We want the biaxial strain in the (001) plane at which the density of Ta2OsMo (Heusler) reaches 15.6 g/cm³, within 0.1 g/cm³. PBE calculations in VASP answer this. We can run the calculation only at -1.5, 0, +1.5 and +3 %.

The first run, at 0 %, gives 16.4 g/cm³.

Here stretching a crystal usually lowers its density. Our result is too high, so +3 % is the sensible next step. It yields 15.7 g/cm³.

This lies within the tolerance of the target, so the search ends.